For TiO2 (I4_1/amd), we look for the pressure that gives a volume per atom of 10.61 Å³, to within 0.02 Å³. Each run is an LDA calculation in CP2K. We can carry out runs at 0, 2.5, 5 and 7.5 GPa and at no other settings.

The search opens with a run at 2.5 GPa, which gives 10.89 Å³.

So far the value is too high. Physics gives a clear hint here: pressure lowers the volume per atom. Following that hint, we move to 5 GPa and obtain 10.75 Å³.

A linear estimate from the last two runs puts the target near 7.5 GPa. The nearest setting we can use is 7.5 GPa, and it gives 10.62 Å³.

That is close enough to the target of 10.61 Å³, so we stop.